# Workflow record: lattice parameter a of NiSe (NiAs type) controlled by pressure

At which pressure would the lattice parameter a of NiSe (NiAs type) come to 3.643 Å, within 0.003 Å? This was determined by PBEsol calculations in SIESTA. The set of settings at which runs could be made was restricted to 0, 2.5, 5 and 7.5 GPa.

The search began at 2.5 GPa, which gave 3.661 Å.

The current value was too high, and pressure usually shortens the lattice parameters. Accordingly, 7.5 GPa was chosen as the next setting. Its run gave 3.624 Å.

Following a straight line through the last two points, the target was expected at about 4.9 GPa. The next run, at 5 GPa, gave 3.643 Å.

This was within the tolerance of the target, and the search ended after three runs.